# Biaxial strain in the (0001) plane as a control on the volume per atom of Ta2V3Si (P6_3/mmc)

We search for the biaxial strain in the (0001) plane that brings the volume per atom of Ta2V3Si (P6_3/mmc) to 15.391 Å³ within 0.050 Å³, using PBE in VASP 6.6.1. Runs are available at 0, +1.5, +3 and +4.5 % and at no other setting.

A first calculation at 0 % gives 14.762 Å³. The value so far is too low. Since stretching a crystal usually gives it more volume, the search moves to +3 %, which gives 15.247 Å³. The linear estimate from the last two runs points to about +3.9 %, so we run at +4.5 %, the closest available setting. It yields 15.476 Å³. The search ends without a suitable setting. The target of 15.391 Å³ lies between the results for +3 % and +4.5 %, which are neighbours, but neither falls within the tolerance. The closest is +4.5 %, with 15.476 Å³, and a straight line between the two results reaches the target at about +3.9 %.

The table that follows summarizes the runs above, ordered as we make them.

```
strain (%)  volume per atom (Å³)
0                         14.762
3                         15.247
4.5                       15.476
```